**Search among crystals that contain tantalum for a wanted minimum direct gap**

Of 16 crystals that contain tantalum, which reaches a minimum direct gap of 0.73 eV (tolerance 0.10 eV)? Each candidate is calculated in turn with PBEsol in Quantum ESPRESSO 7.5. Candidates and their formation energy from prior calculations:

| candidate | structure | formation energy (eV/atom) |
|---|---|---|
| TaNb2VO10 | P-4 | −2.64 |
| LiTa2CuO6 | R3 | −2.42 |
| Y5ScTa2O14 | C2/m | −3.43 |
| CaTa2Bi2O9 | I4/mmm | −2.42 |
| SrLi2TaNbO7 | Cmmm | −2.82 |
| YTaO4 | P2_1 | −3.30 |
| SrTaNO2 | P4mm | −2.49 |
| Ta2Hg2O7 | Fd-3m | −2.00 |
| LiTa3O8 | Pmmn | −2.77 |
| LiTa2CuO6 | R32 | −2.41 |
| Li4TaAlO6 | Amm2 | −2.52 |
| LiTaS3 | R3c | −1.01 |
| LaTi2TaO8 | I-4m2 | −3.04 |
| TaVO5 | Pmc2_1 | −2.53 |
| TaAgO3 | Cmcm | −1.90 |
| La3Y3TaNbSe14 | P1 | −1.48 |

Earlier results for crystals that contain tantalum show that a higher formation energy mostly goes with a smaller minimum direct gap. This guides the choice of the next candidate.

Run 1: YTaO4. Result 3.32 eV. Since the value is above the target, TaAgO3 follows, with its higher formation energy of −1.90 eV/atom. It gives 1.71 eV. Linear estimate from the last two results: formation energy about −1.05 eV/atom. Closest remaining candidate LiTaS3 (−1.01 eV/atom) gives 0.54 eV. Being below the target, this result points to a crystal with a lower formation energy. La3Y3TaNbSe14, whose formation energy is −1.48 eV/atom, gives 0.70 eV. The target was 0.73 eV, and this crystal meets it. Search stopped after four runs.